Here we search for the biaxial strain in the (0001) plane that brings the density of Mn2TeSe (P-6m2) to 6.175 g/cm³ within 0.010 g/cm³, using PBE in VASP. Our choice is restricted to -1.6, -0.8, 0, +0.8 and +1.6 %, because these are the only settings at which a run can be done.

We start at +0.8 % and obtain 6.114 g/cm³. The value so far is too low. Since stretching a crystal usually lowers its density, the next run uses 0 %, which gives 6.174 g/cm³. With this, we are within the tolerance of the target, and no further runs are needed.